The aim is to identify the biaxial strain in the (001) plane for which ZrSi2O6 (C222) exhibits an in-plane stress of −1.069 GPa within 0.200 GPa. The calculations employ PBEsol as implemented in Quantum ESPRESSO. In the present work, only the settings -2.4, -1.2, +1.2 and +2.4 % were accessible to calculation.

An initial calculation at −2.4 % yields −2.294 GPa.

The current value is too low. As more stretching needs more tensile stress, the appropriate next setting is +1.2 %, for which the calculation returned 1.164 GPa.

A straight line through the last two runs reaches the target at approximately −1.1 %. The nearest available setting, −1.2 %, gives −1.152 GPa.

This value lies within the tolerance, and the search therefore ends after three runs.